Which of 9 crystals that contain sodium had an elastic constant C33 of 54 GPa, to within 5 GPa, was determined by calculating one candidate at a time with r2SCAN in the unnamed code. Before the search, the formation energy of each candidate was known from earlier calculations. The values were these.

| candidate | structure | formation energy (eV/atom) |
|---|---|---|
| KNaAl2Te4 | I422 | −0.89 |
| NaHgP | P6_3mc | −0.26 |
| ThNa2F6 | P-62m | −3.84 |
| NaZnGe | P4/nmm | −0.13 |
| KNa2AgO2 | I4mm | −1.11 |
| NaBiO3 | R3c | −1.23 |
| NaNbO3 | R3c | −2.74 |
| Na4MgTe2Cl2 | I4/mmm | −1.39 |
| Na4LiH5 | I4/mmm | −0.29 |

Among crystals that contain sodium, a higher formation energy had mostly gone with a lower elastic constant C33 in earlier results, and the candidates were chosen accordingly.

Calculation began with ThNa2F6, whose elastic constant C33 came out at 159 GPa. A result that high called for a higher formation energy. The next candidate, NaBiO3, with a formation energy of −1.23 eV/atom, gave 160 GPa. With NaBiO3, the result went the wrong way despite the rule of thumb, which showed that the formation energy alone did not settle the matter. The search was continued. A result that high called for a higher formation energy. The next candidate, NaZnGe, with a formation energy of −0.13 eV/atom, gave 53 GPa. The result matched the target of 54 GPa within the tolerance, so this crystal was the one sought.